This search varies the biaxial strain in the (001) plane for Fe3Se2S (P4/nmm). The target in-plane stress is -2.9 GPa, within 0.3 GPa. Each run is a calculation with rev-vdW-DF2 in VASP 6.6.1. The available settings are -1.6, -0.8, +0.8 and +1.6 %. No other setting can be run.

The first run, at +1.6 %, gives 2.7 GPa.

The value is too high. We know that more stretching needs more tensile stress. So we move to -0.8 %. The result is -1.4 GPa.

Drawing a straight line through the last two results points to about -1.68 %. The next run is at -1.6 %, the nearest possible. It gives -2.9 GPa.

This matches -2.9 GPa within the tolerance. The search stops after three runs.